This report follows a search among 12 crystals of four elements. The target is a minimum direct gap of 4.2 eV within 0.1 eV, and we calculate each candidate with HSE06@PBE in GPAW. All structures have already been relaxed with rVV10, and we use them as they are. The following table gives the known mean atomic mass for each candidate.

```
candidate          mean atomic mass (u)
InGe2SbSe5 (P3m1)                    86
HfCdGe2O5 (P3m1)                     57
Cd2AsPSe6 (R3)                       80
ZrPt3Se4S4 (P2/m)                    93
InGeBi3Te7 (P3m1)                   142
GeSnTeSe (R3m)                       99
AlGa2B2N5 (Imm2)                     26
PdPtS4O10 (P-1)                      37
SiPbTeC (R3m)                        94
Sn4NClF4 (Cm)                        60
SnPbTeSe (R3m)                      133
Ga4TeSeS2 (P3m1)                     69
```

Among crystals of four elements, a higher mean atomic mass mostly goes with a smaller minimum direct gap, according to earlier results. The search uses this to pick candidates. Our first calculation, for HfCdGe2O5, yields a minimum direct gap of 1.5 eV. We are below the target and move to a lower mean atomic mass: AlGa2B2N5, at 26 u, yields 4.2 eV. This crystal is the one the search looks for, so it ends here.